Search among crystals that contain germanium for a given minimum direct gap

13 crystals that contain germanium. Looking for a minimum direct gap of 2.2 eV (within 0.1 eV). One calculation per candidate, optB88-vdW in CP2K 2026.2. Known from earlier runs: the volume per atom of each candidate. See the table.

```
candidate                   volume per atom (Å³)
Si2GeN4 (P2_1/m)                           11.25
Li2GeS3 (Cc)                               20.53
BaGeCl4 (P4/nmm)                           27.32
CdGe2Cl6 (P-3m1)                           25.68
Si3Ge2 (Imm2)                              21.77
Sc2Ge2O7 (C2/m)                            12.74
GeO2 (P6_222)                              16.63
GeSnBi2Te5 (R3m)                           35.22
GeSnSb2Te5 (R3m)                           34.00
CsGeCl3 (cubic perovskite)                 29.86
Sc2Ge2Te5 (P-3m1)                          29.74
Hf3GeO8 (Immm)                             11.84
Ge3I4Br2 (P-3m1)                           35.24
```

Among crystals that contain germanium, earlier results link a larger volume per atom to a smaller minimum direct gap in most cases. The choice follows this. Began with Si2GeN4, which gives 3.7 eV. Over target, so larger volume per atom next. Candidate Si3Ge2, volume per atom 21.77 Å³. Result: 0.9 eV. Linear estimate for volume per atom: 16.89 Å³. GeO2 is closest among those left, with 16.63 Å³. Value 3.0 eV. Linear estimate: volume per atom near 18.59 Å³. Nearest remaining candidate is Li2GeS3, at 20.53 Å³. Got 2.2 eV. So this crystal meets the target of 2.2 eV. Search finished after four runs.